The task is to find, among 11 crystals of three elements, a crystal with a quasiparticle mass enhancement of 1.221. The tolerance is 0.020. The calculations use PBEsol+DMFT in w2dynamics 1.1.5 on the bands of Quantum ESPRESSO 7.5, one candidate at a time. The geometries come from an earlier relaxation with r2SCAN, a separate method. DMFT describes the paramagnet at 600 K. The following table lists the maximum lasting d-shell moment of the candidates. Each value is taken from earlier calculations.

```
candidate  structure  max. lasting moment of a d shell (μB)
TiZnH6          R-3m                                   0.23
In3Ni2Au        Cmmm                                   0.07
V2W3N5         P-6m2                                   0.16
TiVB2           Amm2                                   0.17
RuSiO4          Cmmm                                   0.90
AlNiCu3           Cm                                   0.24
GaRu3Ge2      P6/mmm                                   0.28
AlGaRh2         R-3m                                   0.06
TiAlCu2       P4/mmm                                   0.47
HfTi2N          Cmmm                                   0.08
ZrMoSi          Fmmm                                   0.12
```

Within crystals of three elements, crystals with a larger maximum lasting d-shell moment mostly show a larger quasiparticle mass enhancement. This comes from earlier results. It guides which candidate we try. We start with TiAlCu2. The calculation gives 1.399. The value is too high. We therefore choose a crystal with a smaller maximum lasting d-shell moment. That crystal is AlNiCu3, with 0.24 μB. It gives 1.666. With AlNiCu3, the value moved the wrong way. The rule of thumb does not hold here. The maximum lasting d-shell moment alone does not decide the result. We continue. Since the result is too high, the next candidate has a smaller maximum lasting d-shell moment. It is AlGaRh2, whose maximum lasting d-shell moment is 0.06 μB. The calculation gives 1.084. The last two results define a straight line. That line reaches the target at a maximum lasting d-shell moment of about 0.10 μB. Of the candidates left, ZrMoSi is nearest (0.12 μB). It yields 1.086. The result is too low. The search moves to a larger maximum lasting d-shell moment. The next candidate is TiZnH6, at 0.23 μB. It yields 1.208. This is within the tolerance of the target. This crystal is the one we were looking for.